The share of Pt replaced by Pd giving Pt (fcc) a mean nearest-neighbour distance of 2.7436 Å (within 0.0010 Å) is sought. Each run uses PBEsol in Quantum ESPRESSO. Runs are available only at 0, 37.5, 50, 75 and 100 %.

Initial setting 50 %, result 2.7516 Å. To see which way to go from a value that is too high, run at 0 %. It gives 2.7666 Å. Estimate by straight line: 77 %. Next run at 75 %: 2.7471 Å. From a linear fit to the last two runs, target near 88 %. Closest setting 100 % gives 2.7432 Å. The result is close enough to 2.7436 Å. Search ends.